### Selection of crystals of three elements by formation energy

Which of 11 crystals of three elements has a formation energy of -3.67 eV/atom, within 0.10 eV/atom? The formation energy is calculated for one candidate at a time with PBEsol in SIESTA. For each candidate, the volume per atom is known from earlier calculations. The values follow.

\begin{tabular}{lrr}
\hline
candidate & structure & volume per atom (Å³) \\
\hline
TiVGe2 & P-6m2 & 14.98 \\
NaSbS3 & R3c & 23.18 \\
TaAlO4 & P2/c & 10.04 \\
Sn2SN2 & P6\_3/mmc & 15.36 \\
Ti2ZnSi & Pmmm & 14.40 \\
BaZn2Si2 & Imm2 & 19.91 \\
CsAu3Se2 & P-3m1 & 27.97 \\
MnFeSn4 & I422 & 18.77 \\
ZrHf3O8 & Pmmm & 10.71 \\
Li4PbP2 & R-3m & 19.24 \\
MgZn5O6 & Cm & 11.78 \\
\hline
\end{tabular}

Among crystals of three elements, those with a larger volume per atom mostly have a higher formation energy. The search uses this as a guide. CsAu3Se2 is calculated first. It gives -0.34 eV/atom. The result is above the target. The next candidate should have a smaller volume per atom. Ti2ZnSi, at 14.40 Å³, gives -0.49 eV/atom. Above the target. The search turns to ZrHf3O8, whose volume per atom is 10.71 Å³, a smaller value. Its result is -3.64 eV/atom. The crystal meets the target. No further candidates are needed.